A volume per atom of 26.27 Å³, within 0.20 Å³, is sought among 13 crystals of space group I-42m that contain selenium. Candidates are calculated one after another with HSE06 in the unnamed code.

The mean atomic mass is already available for each candidate. It is shown in the table.

| candidate | mean atomic mass (u) |
|---|---|
| Ag2HgSnSe4 | 106 |
| Ga4GeSb2Se | 84 |
| In4GeSb2Se | 107 |
| Mg2ZnCdSe4 | 68 |
| AlCd2AgSe4 | 84 |
| ZnAl2Se4 | 62 |
| Mg2GaAgSe4 | 68 |
| MgCu2SiSe4 | 62 |
| Mg2AlCuSe4 | 57 |
| Al4GeSb2Se | 63 |
| AlCd2AuSe4 | 96 |
| Zn2GaAgSe4 | 78 |
| AlGaIn2Se4 | 80 |

Among crystals of space group I-42m that contain selenium, a higher mean atomic mass mostly goes with a larger volume per atom, according to earlier results. The search made use of this. The search begins with AlCd2AgSe4, which gives 26.87 Å³. The result is above the target. So the next candidate has a lower mean atomic mass: AlGaIn2Se4, at 80 u. It gives 26.21 Å³. This crystal is the one sought. The search needed two runs in total.